## Selecting from crystals of space group P2_1/c a crystal with a wanted mean nearest-neighbour distance

Which of these 10 crystals of space group P2_1/c reaches a mean nearest-neighbour distance of 1.767 Å, within 0.030 Å? Candidates are calculated singly with PBEsol in VASP. For each candidate, the mean atomic mass is given:

```json
[
  {"candidate": "GeO2", "mean atomic mass (u)": 35},
  {"candidate": "LaLuAl2O6", "mean atomic mass (u)": 46},
  {"candidate": "ScOF", "mean atomic mass (u)": 27},
  {"candidate": "GeSnSe4", "mean atomic mass (u)": 85},
  {"candidate": "La2SnPbS6", "mean atomic mass (u)": 80},
  {"candidate": "BaPO3", "mean atomic mass (u)": 43},
  {"candidate": "Zn3N2O8", "mean atomic mass (u)": 27},
  {"candidate": "CaBiO3", "mean atomic mass (u)": 59},
  {"candidate": "HfGeO4", "mean atomic mass (u)": 53},
  {"candidate": "ZrSnO4", "mean atomic mass (u)": 46}
]
```

Earlier results for crystals of space group P2_1/c show mean atomic mass and mean nearest-neighbour distance mostly rising together: a higher mean atomic mass, a larger mean nearest-neighbour distance. The next candidate is chosen accordingly.

1. Candidate 1 is GeSnSe4, which gives 2.566 Å.
2. Since the value is too high, BaPO3 follows, its mean atomic mass being lower at 43 u. It yields 1.770 Å.

This crystal meets the tolerance and ends the search.